At what share of Ge replaced by Sn does the bulk modulus of SiGe3O8 (P2/m) come to 197.1 GPa, within 1.0 GPa? Calculations with MACE-MPA-0 in MACE answer this. The computed data cover only the settings 0, 33.3, 66.7 and 100 %.

A first calculation at 0 % yields 221.8 GPa. Since the result at the extreme setting was already too high, the search continues on the one remaining side with 33.3 %, which gives 212.2 GPa. By a straight line through the two latest runs, the target lies at about 86 %, so 100 % is next, giving 196.5 GPa. This meets the target within the tolerance and concludes the search.

The following table lists all runs in chronological order.

```
share replaced (%)  bulk modulus (GPa)
0                                221.8
33.3                             212.2
100                              196.5
```